# Screening crystals of space group P6_3/mmc for a target maximum zone-centre phonon frequency without LO shift

The target is a maximum zone-centre phonon frequency without LO shift of 777.7 cm⁻¹, within 20.0 cm⁻¹, among 15 crystals of space group P6_3/mmc. The maximum zone-centre phonon frequency without LO shift is obtained for one candidate at a time from PET-OMat-S calculations in UPET.

Earlier calculations provide the volume per atom for each candidate, as given in the following table.

| candidate | volume per atom (Å³) |
|---|---|
| ScAl3C3 | 11.720 |
| Na3Sb | 29.918 |
| NbMoN2 | 10.567 |
| Hf2ZnC | 16.542 |
| V2AlN | 11.805 |
| Na3P | 23.640 |
| BaNiS3 | 21.950 |
| ReB2 | 9.167 |
| NiRuGe | 13.215 |
| Na3As | 25.496 |
| ScInO3 | 13.224 |
| CeAl3NiPd | 17.267 |
| CaAuAs | 22.985 |
| MgAg3 | 17.971 |
| Ir2CS | 13.241 |

In earlier results for crystals of space group P6_3/mmc, the volume per atom and the maximum zone-centre phonon frequency without LO shift mostly move in opposite directions: a larger volume per atom goes with a lower maximum zone-centre phonon frequency without LO shift. This is used to select candidates.

A first calculation for CeAl3NiPd yields 441.6 cm⁻¹. With the value too low, ReB2 is chosen next for its smaller volume per atom of 9.167 Å³. Its result is 773.5 cm⁻¹. Having reached the target after two runs, the search ends with this crystal.